The aim of this search is to find the biaxial strain in the (001) plane at which the band gap of Zr3HfO8 (Amm2) reaches 5.698 eV, within 0.060 eV. Each setting is checked by a calculation with HSE06@PBE in GPAW 26.7.0. Before these calculations, the crystal structures had been relaxed with a different method, PBEsol. Calculations are limited to a fixed set of settings, namely -3, -1.5, 0, +1.5 and +3 %.

The search begins at 0 %, where the calculation gives 6.162 eV.

As the result is too high and the direction of change is not yet known, the workflow tries -1.5 % next and obtains 6.241 eV.

The last step moved the value the wrong way, so the next run is at +1.5 %, on the other side, and gives 5.866 eV.

A straight line through the last two runs reaches the target at about +2.8 %. The nearest available setting is +3 %, which gives 5.553 eV.

The search ends without a setting that satisfies the tolerance. Its best result comes from +3 %, at 5.553 eV. Since the target of 5.698 eV falls between the values for the adjacent settings +1.5 % and +3 %, a linear estimate between them puts the matching setting near +2.3 %.

The table below lists every run described above, in the order in which it was made.

| strain (%) | band gap (eV) |
|---|---|
| 0 | 6.162 |
| -1.5 | 6.241 |
| 1.5 | 5.866 |
| 3 | 5.553 |